Here we search among 14 crystals that contain zinc for a volume per atom of 32.2 Å³. A result within 0.6 Å³ counts as a match. We calculate the candidates one after another with r2SCAN+SOC in the unnamed code.

The table below lists the mean atomic mass of each candidate, which is already known:

```
candidate             mean atomic mass (u)
CaZnTe2 (P-31m)                       90.2
Zn3GaN (Pm-3m)                        56.0
Cu2ZnSnSe4 (I-42m)                    78.4
ZrZn4Bi2As2 (P4/mmm)                 102.3
HgZnTe2 (R3m)                        130.3
Ca2ZnTe3 (P6_322)                     88.1
ZnCdSe2 (Cm)                          83.9
ZnAlSbSe (R3m)                        73.3
ZnInAsTe (R3m)                        95.7
LaZn (CsCl type)                     102.1
Zn3Al (Cu3Au type)                    55.8
ZnAg2SnS4 (I-4)                       66.0
Zn4SeS3 (P3m1)                        54.6
BaZn2Ni (R3m)                         81.7
```

Earlier results for crystals that contain zinc show that those with a higher mean atomic mass mostly have a larger volume per atom as well. We can use this to guide our choice among the candidates. Our first choice is Zn4SeS3, and the calculation gives 20.4 Å³. Since the value is too low, a crystal with a higher mean atomic mass is chosen next. This is ZrZn4Bi2As2, with 102.3 u, and it gives 23.2 Å³. Too low. So the next pick has a higher mean atomic mass. HgZnTe2, with 130.3 u, gives 31.8 Å³. We can stop here: this crystal meets the target of 32.2 Å³.